Take 12 crystals that contain tungsten. We're looking for a longitudinal speed of sound of 4.451 km/s, to within 0.030 km/s. We compute one candidate at a time, with EAM in LAMMPS.

First, the volume per atom of each candidate. These come from earlier calculations.

```
candidate  structure  volume per atom (Å³)
TiTaW2          P4mm                 16.67
FeW3           Fm-3m                 14.88
Ta4Co2WMo     P4/mmm                 15.90
TaPt2W5        P-4m2                 16.76
TiW4            C2/m                 16.25
TaW7           Im-3m                 16.05
TaW3           Fm-3m                 16.27
TaW2          I4/mmm                 16.44
Ta3AgW4           Pm                 16.98
Ti2NiW        P4/mmm                 15.59
Ta5W3           Cmm2                 17.08
W3Mo5           Cmm2                 15.75
```

Earlier results on crystals that contain tungsten tell us something. Volumes per atom and longitudinal speeds of sound mostly move in opposite directions there. A larger volume per atom points to a lower longitudinal speed of sound. That guides the search.

We start with Ta3AgW4. Its longitudinal speed of sound comes out at 4.587 km/s. That's above the target. We go for a larger volume per atom: Ta5W3, with 17.08 Å³. Result: 4.467 km/s. Good. This is the crystal we wanted.